Search among crystals that contain molybdenum for a given mean nearest-neighbour distance

This section searches 10 crystals that contain molybdenum for one with a mean nearest-neighbour distance of 2.7200 Å to within 0.0300 Å, calculating the mean nearest-neighbour distance of each candidate in turn with r2SCAN in the unnamed code.

For all candidates the mean atomic mass is available in advance, as listed below.

```
candidate	mean atomic mass (u)
Nb5MoN6 (P-31m)	53.7
ZrMoN2 (P-6m2)	53.8
VMoN2 (P-6m2)	43.7
WMo7N8 (C2/m)	60.5
TaMo (CsCl type)	138.4
Ti2Mo (I4/mmm)	63.9
InMo (P4/nmm)	105.4
W3Mo (Fm-3m)	161.9
NbMoN2 (P-6m2)	54.2
HfMo2 (cubic Laves)	123.5
```

In earlier results for crystals that contain molybdenum, mean atomic mass and mean nearest-neighbour distance mostly rise together, with a higher mean atomic mass corresponding to a larger mean nearest-neighbour distance. Candidates are chosen accordingly.

The search begins with WMo7N8, for which the calculated mean nearest-neighbour distance is 2.1543 Å. This is too low, so a crystal with a higher mean atomic mass is next: TaMo, with a mean atomic mass of 138.4 u. It gives 2.7844 Å. From the last two results, a linear estimate places the target at a mean atomic mass of about 130.4 u. The candidate nearest to this is HfMo2, with a mean atomic mass of 123.5 u. It gives 2.8211 Å. The rule fails for HfMo2, whose result is further from the target. The mean atomic mass is not all that counts. Since the result exceeds the target, the search turns to InMo, whose mean atomic mass is lower, at 105.4 u. Its result is 2.7884 Å. A straight line through the previous two results gives a mean atomic mass of about 67.5 u for the target. Next is Ti2Mo (63.9 u), the nearest remaining, with 2.6920 Å. With a deviation from 2.7200 Å inside the tolerance, this crystal is the one sought.